# Finding a chosen band gap in one of the films with (110) faces that contain oxygen

Goal: find among 17 films with (110) faces that contain oxygen one with a band gap of 1.80 eV within 0.20 eV. Candidates are calculated one after another using PBEsol in VASP.

Earlier calculations give the mean nearest-neighbour distance for every candidate. These values are listed here.

| candidate | crystal structure | film | mean nearest-neighbour distance (Å) |
|---|---|---|---|
| Mg4ZnO5(110) | I4/m | 14.2 Å | 2.0420 |
| LaO(110) | rock salt | 7.2 Å | 2.4341 |
| NbBO4(110) | I4_1/amd | 8.8 Å | 1.5694 |
| SiO2(110) | rutile | 8.9 Å | 1.7362 |
| LiInO2(110) | I4_1/amd | 6.1 Å | 1.9466 |
| CuPtO2(110) | Pmna | 9.9 Å | 1.9344 |
| Sc2Si2O7(110) | C2/m | 10.1 Å | 1.7121 |
| Si3SeO5(110) | – | 9 Å, Se at the surface | 1.8356 |
| ZrSiO4(110) | I4_1/amd | 4.7 Å | 1.7306 |
| ZrSiSeO3(110) | – | 9 Å, Se at the surface | 1.8243 |
| HfTiO4(110) | Pmc2_1 | 10.7 Å | 1.8717 |
| Zn2SiO4(110) | I-42d | 9.9 Å | 1.7085 |
| Zn2FeO3(110) | – | 9 Å, Fe at the surface | 2.0689 |
| GaAgO2(110) | I-42d | 3.6 Å | 1.9283 |
| Sr2InPO6(110) | Fm-3m | 10.9 Å | 1.9345 |
| BaO(110) | rock salt | 9.8 Å | 2.6145 |
| TaNO(110) | C2/m | 7.4 Å | 1.8974 |

Known trend for films with (110) faces that contain oxygen: as mean nearest-neighbour distance rises, band gap mostly falls. The choice of candidates follows this.

1. The first candidate is Zn2FeO3(110). Its band gap comes out as 0.00 eV.
2. The result is below the target. SiO2(110) has a smaller mean nearest-neighbour distance (1.7362 Å) and is tried next. It gives 3.54 eV.
3. Linear estimate from the last two results: mean nearest-neighbour distance of about 1.8997 Å. Nearest remaining candidate: TaNO(110), 1.8974 Å. Result: 2.39 eV.
4. Linear estimate: mean nearest-neighbour distance about 1.9801 Å. Closest left: LiInO2(110), at 1.9466 Å. Value: 1.70 eV.

The target was 1.80 eV. This crystal meets it. No further candidates are needed.